## Which share of Si replaced by Sn gives Si3GeO8 (P2/m) the wanted Young's modulus

The question is at which share of Si replaced by Sn the Young's modulus of Si3GeO8 (P2/m) reaches 245.25 GPa, within 10.00 GPa. I answered it with PBEsol calculations in the unnamed code. The available settings for runs are 0, 33.3, 66.7 and 100 %, and no others.

I started at 33.3 %, which gives 365.37 GPa. That is too high, and one run does not show which way to go, so the second run is at 0 %. It gives 454.85 GPa. Drawing a straight line through the last two results puts the target near 78 %. I ran the nearest setting, 66.7 %, and got 295.37 GPa. From a straight line through the last two points, the target falls at about 88 %. At 100 %, the nearest setting, the result is 245.97 GPa. This lies within the tolerance of the target, which ends the search.